Matching a wanted minimum direct gap within crystals with the rock-salt structure

Among 9 crystals with the rock-salt structure, we look for one whose minimum direct gap equals 1.80 eV, within 0.20 eV, calculating one candidate after another with PBEsol in PySCF 2.15.1. Before these calculations, we relax all crystal structures with PBE. For all candidates, the mean atomic mass is available beforehand, as listed below.

| candidate | mean atomic mass (u) |
|---|---|
| MgS | 28.2 |
| NaF | 21.0 |
| MgSe | 51.6 |
| SrS | 59.8 |
| SrTe | 107.6 |
| KF | 29.0 |
| PbS | 119.6 |
| PbTe | 167.4 |
| BaTe | 132.5 |

The search draws on earlier results for crystals with the rock-salt structure, which show that a higher mean atomic mass mostly comes with a smaller minimum direct gap.

The search begins with NaF. Its minimum direct gap comes out at 6.06 eV. Too high, so we turn to BaTe, whose mean atomic mass of 132.5 u is higher. It gives 1.94 eV. With this result, the crystal matches the target, and the search finishes.